## Which biaxial strain in the (0001) plane brings GaS (P6_3/mmc) to the wanted maximum zone-centre phonon frequency without LO shift?

This report tracks a search: we vary the biaxial strain in the (0001) plane for GaS (P6_3/mmc) until its maximum zone-centre phonon frequency without LO shift reaches 346.69 cm⁻¹ within 2.00 cm⁻¹, calculating with PBE+D3(BJ) in GPAW 26.7.0. We restrict the search to 0, +1.5, +3 and +4.5 %, since the setup allows runs at these settings only.

The first run, at +4.5 %, gives 336.66 cm⁻¹. Because the first run starts at the end of the available range and falls short of the target, the search continues only on the remaining side. Setting +3 % follows and yields 347.51 cm⁻¹.

This is within the tolerance, so the search ends. By interpolation, the setting for exactly 346.69 cm⁻¹ is about +3.11 %.